**Screening crystals of four elements for a chosen value of the volume per atom**

Using PET-OMat-S in UPET, we calculate the volume per atom of 11 crystals of four elements one at a time until one comes to 13.61 Å³, within 0.50 Å³. As a guide, the following table lists the mean atomic mass of each candidate, which is known beforehand.

| candidate | mean atomic mass (u) |
|---|---|
| TiTaIrMo (F-43m) | 129 |
| Cs2NaBiCl6 (Fm-3m) | 71 |
| ScGaIn2N4 (I-4m2) | 50 |
| Ti2VCN2 (P-3m1) | 31 |
| Ta2MnFeO8 (Cm) | 50 |
| Y6AlPbC2 (P4/mmm) | 79 |
| HfTiVN3 (I4mm) | 53 |
| CoIrRuSi6 (I4mm) | 58 |
| Fe3Co2Ni6Pt (Pm) | 69 |
| Ti3Nb3Al2C4 (P3m1) | 44 |
| TiTa2Co8Ir (Cm) | 89 |

For crystals of four elements, previous results suggest that the volume per atom is mostly larger where the mean atomic mass is higher. The choice is guided by this.

Our first choice is Ti2VCN2. Its volume per atom is 9.50 Å³. The value is below the target, so we turn to a crystal with a higher mean atomic mass. For Ti3Nb3Al2C4, at 44 u, the result is 13.27 Å³. That matches 13.61 Å³ within the tolerance, so this crystal is the one sought, found after two runs.